Which biaxial strain in the (001) plane gives LiAu3 (I4/mmm) a volume per atom of 16.35 Å³, within 0.01 Å³? Calculations with WC in SIESTA 5.4.2 will tell us. The runs available to us cover 0, +0.75, +1.5 and +2.25 %, and nothing in between.

At 0 %, the first calculation comes out at 16.19 Å³. So far the result is too low. We know that stretching a crystal usually gives it more volume. That points us to +0.75 %, which comes out at 16.27 Å³.

Put a straight line through the last two results and it crosses the target around +1.50 %. The closest setting on offer is +1.5 %, which gives 16.35 Å³. And that does it. At +1.5 % the value is 16.35 Å³, close enough to 16.35 Å³, and it took three runs.

Now lining up the runs in the order they were made gives the following table.

| strain (%) | volume per atom (Å³) |
|---|---|
| 0 | 16.19 |
| 0.75 | 16.27 |
| 1.5 | 16.35 |